## Using the share of Hf replaced by Zr to reach a target lattice parameter a for Hf4CN3 (Cmmm)

Using r2SCAN in the unnamed plane-wave code, we will search for the share of Hf replaced by Zr at which the lattice parameter a of Hf4CN3 (Cmmm) comes to 6.4819 Å, allowing a deviation of 0.0030 Å. You cannot pick any value you like here. Runs are possible at 0, 25, 50, 75 and 100 %, and at no other settings.

Our first try is at 25 %, and it gives 6.4734 Å.

That is too low. With only one run, we do not yet know which way to go, so a second run is made at 75 %. It gives 6.5150 Å.

The target lies between the results at 25 % and 75 %, so the next run is at 50 %, between the two. It gives 6.4898 Å.

The search ends without a match. The target of 6.4819 Å lies between the results for 25 % and 50 %, which are neighbouring settings, but neither result is within the tolerance. The closer one is 50 %, with 6.4898 Å. A straight line between the two results reaches the target at about 38 %.

For reference, here are all the runs from this walkthrough, listed in the order they were carried out.

| share replaced (%) | a (Å) |
|---|---|
| 25 | 6.4734 |
| 75 | 6.5150 |
| 50 | 6.4898 |